**Looking among crystals of three elements for one with a given mean nearest-neighbour distance**

The aim is to find, among 12 crystals of three elements, a crystal whose mean nearest-neighbour distance is 1.999 Å to within 0.040 Å. Each candidate is calculated in turn with r2SCAN using VASP.

The mean atomic mass, known beforehand for all candidates, is given in the table below.

```
candidate         mean atomic mass (u)
MgCd2Te3 (Imm2)                    105
RhSbO4 (I4_1md)                     48
MgCdTe2 (R3m)                       98
In3SbAs2 (I-4m2)                   103
B2AsP (Cm)                          32
Sc8Te3Se5 (Imm2)                    71
SiSn2C (P-4m2)                      69
CoNi3Si8 (Cmmm)                     38
Cd5Te4S (R3m)                      110
CsBaI3 (Pnma)                      130
Hf2Te3Se (Pm)                      136
Na2AuSn (F-43m)                     90
```

Earlier results for crystals of three elements show that those with a higher mean atomic mass mostly have a larger mean nearest-neighbour distance, which helps guide the choice of the next candidate.

Starting with SiSn2C, the calculation gives 2.348 Å.

As the result lies above the target, the search continues with CoNi3Si8, where the mean atomic mass is lower at 38 u, and obtains 2.298 Å.

The result is too high, so a crystal whose mean atomic mass is lower comes next. That is B2AsP (32 u), which gives 1.991 Å.

That matches the target of 1.999 Å, and the search ends after three runs.